It was to be found at which biaxial strain in the (0001) plane the mean nearest-neighbour distance of Mo2Te3S (P3m1) comes to 2.6390 Å, within 0.0010 Å. For this, calculations were run with rev-vdW-DF2 in VASP. Calculations are restricted to the settings -2, -1, 0, +1 and +2 %, and no others can be run.

The first run, at 0 %, gave 2.6322 Å.

It is known that stretching a crystal usually moves its atoms apart. With the current value too low, the search was therefore moved to +1 %, where 2.6388 Å was found.

The tolerance is met by this value, so the search was concluded.